Candidates among crystals that contain gallium for a chosen elastic constant C44

The search covers 10 crystals that contain gallium, and ends when a candidate with an elastic constant C44 of 20.99 GPa, within 2.00 GPa, is found. Each PET-OMAD-S calculation is done in UPET 0.3.1. The formation energy of each candidate, known from earlier calculations, is listed below.

```
candidate   structure  formation energy (eV/atom)
ScGa2In3N6       P3m1                      −0.442
Al2GaAsP2       I-4m2                      −0.459
BaGa2          P4/nmm                      −0.455
GaHgSe2          R-3m                      −0.290
AlGaInP3         P3m1                      −0.366
GaBN2             R3m                      −0.593
NbGaTe2         P-3m1                      −0.200
Ga3InBi3P         R3m                       0.018
GaAs        rock salt                      −0.048
YGaGe           P-62m                      −0.590
```

For crystals that contain gallium, previous results suggest that the elastic constant C44 is mostly lower when the formation energy is higher, and the candidates are chosen with this in mind.

The first calculation, for Ga3InBi3P, gives an elastic constant C44 of 16.37 GPa. Too low, so GaAs is chosen next for its lower formation energy of −0.048 eV/atom. Its result is 10.02 GPa. The result for GaAs moved away from the target, against the rule of thumb, so the formation energy is not all that counts. As the result is too low, the search moves to a lower formation energy, choosing NbGaTe2 (−0.200 eV/atom). This gives 21.83 GPa. At 21.83 GPa, NbGaTe2 falls within the tolerance, and the search ends after three runs.